For ScGaN2 (Cm) we search for the biaxial strain in the (001) plane that gives a band gap of 1.80 eV within 0.01 eV. Each run is an LDA calculation in VASP. Only -2.25, -1.5, -0.75 and 0 % are available as settings for a run.

A first calculation at 0 % yields 2.05 eV. Because the first run already used an extreme setting and its value was too high, the search can only move in one direction. We tried -1.5 % next, which gives 1.87 eV.

From the last two runs, a straight line predicts the target at roughly -2.08 %. The nearest setting on offer is -2.25 %. It yields 1.80 eV. The result lies within the tolerance, and we stop the search at this point.